Here 9 crystals of space group I4/mmm are screened for a maximum zone-centre phonon frequency without LO shift of 253.62 cm⁻¹, within 7.00 cm⁻¹. The maximum zone-centre phonon frequency without LO shift of each candidate is computed separately with r2SCAN in GPAW 26.7.0. The table below lists the volume per atom for each candidate. The values come from earlier calculations.

| candidate | volume per atom (Å³) |
|---|---|
| Cr2In | 14.360 |
| Al3W | 14.966 |
| WGe2 | 15.057 |
| NaGa4 | 19.774 |
| ZrCo2Si2 | 13.362 |
| MoSi2 | 13.423 |
| Zr2Cd | 22.144 |
| TiAl3 | 15.656 |
| BaCu2S2 | 19.340 |

Within crystals of space group I4/mmm, earlier results show a trend. Those whose volume per atom is larger mostly have a maximum zone-centre phonon frequency without LO shift that is lower. This trend guides which candidate is taken next.

The first candidate, TiAl3, gives 362.65 cm⁻¹.

Since the result is too high, BaCu2S2 is chosen next for its larger volume per atom of 19.340 Å³. It yields 294.34 cm⁻¹.

A straight line through the last two results puts the target at a volume per atom of about 21.536 Å³. Of the crystals left, Zr2Cd comes nearest (22.144 Å³) and gives 178.23 cm⁻¹.

Line through the last two results: volume per atom ≈ 20.323 Å³. Nearest candidate left is NaGa4 at 19.774 Å³. It gives 254.74 cm⁻¹.

This value is within the tolerance. The search thus ends after four runs with this crystal.